At which pressure does Ni3Sn4 (C2/m) have a lattice parameter a of 12.1928 Å? A deviation of up to 0.0100 Å is accepted. The search uses PBE calculations run in VASP 6.6.1. No runs can be made at settings other than 0, 1.5, 3 and 6 GPa.

The first setting is 1.5 GPa. It yields 12.2473 Å. The current value is too high. It is known that pressure usually shortens the lattice parameters. The next setting is chosen on that basis. The run uses 6 GPa. It gives 12.0830 Å.

A linear estimate from the last two runs gives about 3.0 GPa. The closest setting available is 3 GPa. The run there gives 12.1884 Å. This value is within the tolerance around the target of 12.1928 Å. The search is complete after three runs.